TiTaGe2 (Amm2): setting the density of states near the Fermi level by varying the thickness of a film with (010) faces

The aim is to find the thickness of a film with (010) faces that brings the density of states near the Fermi level of TiTaGe2 (Amm2) to 0.902 states/eV per atom, with a tolerance of 0.010 states/eV per atom. Runs were done with LDA in VASP. Runs can only be performed at the following settings: 4.5, 6, 7.5 and 8.9 Å.

At 8.9 Å, a value of 0.788 states/eV per atom is obtained. 6 Å was taken next, giving 0.903 states/eV per atom. This follows because the first run, made at an extreme setting, was too low, so only settings on one side were left. The target of 0.902 states/eV per atom is thus met within tolerance, and the search stops here.